To find a maximum gap near the Fermi level of 1.390 eV, within 0.100 eV, among 13 sulfur-doped crystals, we evaluate the candidates one at a time with r2SCAN in the unnamed plane-wave code.

Earlier calculations supply the change in volume per atom for all candidates, and the table below lists them.

| candidate | crystal structure | defect | change in volume (%) |
|---|---|---|---|
| Bi2SeO2 | I4/mmm | S-doped, cell of 25 atoms | −0.92 |
| AlCuSe2 | I-42d | S-doped, cell of 32 atoms | −1.00 |
| CaTa4O11 | P6_322 | S-doped, cell of 32 atoms | 1.88 |
| InCuTe2 | I-42d | S-doped, cell of 32 atoms | −2.10 |
| Y3BiO3 | C2/m | S-doped, cell of 28 atoms | 3.20 |
| MgZnSi2N4 | P2_1 | S-doped, cell of 32 atoms | 4.81 |
| ZnCd5Hg2Se8 | Cm | S-doped, cell of 32 atoms | −0.80 |
| Ga2AsP | Pm | S-doped, cell of 24 atoms | 0.27 |
| Mg2BiAsO6 | Cmcm | S-doped, cell of 40 atoms | 3.44 |
| GaInO3 | P6_3/mmc | S-doped, cell of 30 atoms | 4.13 |
| Th2BrN2Cl | P2_1/m | S-doped, cell of 24 atoms | −1.60 |
| Al5GaAs6 | Pmm2 | S-doped, cell of 48 atoms | −0.43 |
| KHF2 | I4/mcm | S-doped, cell of 32 atoms | 5.88 |

The search draws on a trend among sulfur-doped crystals: in earlier results, those with a larger change in volume per atom mostly show a larger maximum gap near the Fermi level.

The search starts with S-doped ZnCd5Hg2Se8, whose maximum gap near the Fermi level comes out at 0.649 eV. Too low, so we pick a crystal with a larger change in volume per atom. The choice is S-doped Ga2AsP, at 0.27 %, which gives 1.027 eV. The last two results, joined by a straight line, reach the target at a change in volume per atom of about 1.30 %. Next comes S-doped CaTa4O11, the closest left at 1.88 %, which gives 2.847 eV. After three runs, the search ends without a match. The results so far and the guiding rule place the wanted crystal at a change in volume per atom between 0.27 % and 1.88 %, yet none of the untried candidates falls in that range. The closest result belongs to S-doped Ga2AsP, at 1.027 eV.